Finding the pressure that gives GaBPN (P3m1) the volume per atom we want

At which pressure does GaBPN (P3m1) reach a volume per atom of 12.759 Å³, within 0.030 Å³? We answer that by running rev-vdW-DF2 calculations in VASP. We can only run it at 0, 0.5, 1, 1.5 and 2 GPa, so those are the settings to pick from.

First try: 0 GPa, which gives 13.320 Å³. We know that pressure lowers the volume per atom. With the current value too high, the sensible next step is 1 GPa, and that gives 13.015 Å³.

If you draw a straight line through the last two points, it reaches the target near 1.84 GPa. So we go to 2 GPa, the closest available, and get 12.769 Å³. This is close enough to 12.759 Å³, within the tolerance, so the search is done after three runs.